Here the biaxial strain in the (010) plane serves as the setting to be tuned. The goal is a density of 4.90 g/cm³ for GaAlN2 (Pm), within 0.02 g/cm³, as calculated with PBEsol in VASP. The calculations are available only at the following settings: -2.4, -1.2, 0, +1.2 and +2.4 %.

The initial setting is 0 %. It gives 4.75 g/cm³.

The value obtained so far was too low. It is known that stretching a crystal usually lowers its density. The next run therefore used −1.2 %, on the side this points to. It gave 4.82 g/cm³.

A linear estimate puts the target at roughly −2.6 %. The nearest setting, −2.4 %, gives 4.90 g/cm³.

With this result, the target of 4.90 g/cm³ is met within the tolerance. The search is complete.